Tuning the volume per atom of Mg3ZnCd2Se3S3 (Cm) by strain along [010] under uniaxial stress

It is to be determined at which strain along [010] under uniaxial stress the volume per atom of Mg3ZnCd2Se3S3 (Cm) reaches 25.101 Å³, within 0.030 Å³. This is answered by calculations with PBE in GPAW. No setting other than -3, -1.5, 0, +1.5 and +3 % can be used in a run.

A first calculation at 0 % yields 25.227 Å³. So far the result is too high. It is known that stretching a crystal usually gives it more volume. The search is therefore moved to -1.5 %, and 25.092 Å³ is obtained. With this result inside the tolerance, the search is complete after two runs. Interpolating between the calculated points, the setting for exactly 25.101 Å³ is estimated to be about -1.40 %.